The biaxial strain in the (001) plane that gives Na2Re2AsP (P4mm) a chosen mean nearest-neighbour distance

Task: find the biaxial strain in the (001) plane at which the mean nearest-neighbour distance of Na2Re2AsP (P4mm) reaches 2.6256 Å, within 0.0020 Å. Calculations with PBE in GPAW answer this. The available settings are -1.5, 0, +1.5 and +3 %, and nothing in between can be run.

A first calculation at 0 % returns 2.6417 Å. Because stretching a crystal usually moves its atoms apart, a value that is too high calls for a move toward -1.5 %. There the result is 2.6252 Å. That is within the tolerance of the target, so the search ends.